Selecting a crystal by its minimum direct gap from among crystals of three elements

Calculations with PBEsol in the unnamed code are used to identify which of 10 crystals of three elements has a minimum direct gap of 1.811 eV, to within 0.100 eV. They are done one candidate at a time.

The following table gives the formation energy of the candidates, as obtained in earlier calculations.

<table>
<tr><th>candidate</th><th>structure</th><th>formation energy (eV/atom)</th></tr>
<tr><td>ScTaO4</td><td>C2/c</td><td>-3.2186</td></tr>
<tr><td>Al2GaAs3</td><td>P3m1</td><td>-0.3945</td></tr>
<tr><td>Sn3CO8</td><td>C2</td><td>-1.4343</td></tr>
<tr><td>TiGeO4</td><td>Pmmm</td><td>-2.4226</td></tr>
<tr><td>MgZnS2</td><td>I-42d</td><td>-1.1154</td></tr>
<tr><td>AuBS2</td><td>I-42d</td><td>-0.1384</td></tr>
<tr><td>Zr2HfO6</td><td>P-3m1</td><td>-3.4813</td></tr>
<tr><td>Hf2GeN4</td><td>P-3m1</td><td>-0.8116</td></tr>
<tr><td>Zn5Cd2Se7</td><td>R3m</td><td>-0.6190</td></tr>
<tr><td>GaPO4</td><td>I-4</td><td>-2.1788</td></tr>
</table>

In earlier results for crystals of three elements, the formation energy and the minimum direct gap mostly move in opposite directions: a higher formation energy goes with a smaller minimum direct gap. This is used to select the next candidate. Starting with Hf2GeN4, the minimum direct gap is found to be 0.606 eV. Too low. We move to a lower formation energy and take Sn3CO8, whose formation energy is -1.4343 eV/atom. The result is 1.785 eV. This agrees with the target of 1.811 eV within the tolerance, which identifies the crystal sought after two runs.